The density of NbW3S8 (Pmm2) as a function of the biaxial strain in the (010) plane

We look for the biaxial strain in the (010) plane that brings the density of NbW3S8 (Pmm2) to 7.20 g/cm³, with a tolerance of 0.01 g/cm³. The calculations use PBE+D3(BJ) as implemented in VASP. The choice is restricted to the settings -1, -0.5, 0, +0.5 and +1 %, since runs are possible at these values only.

Our first run is at 0 % and gives 7.08 g/cm³. It is well established that stretching a crystal usually lowers its density. With the current value too low, the sensible next choice is −0.5 %, and it yields 7.14 g/cm³. A linear estimate through the two most recent results points to about −1.00 %. At −1 %, the nearest setting available, we get 7.20 g/cm³. With the result inside the tolerance around the target of 7.20 g/cm³, the search is complete.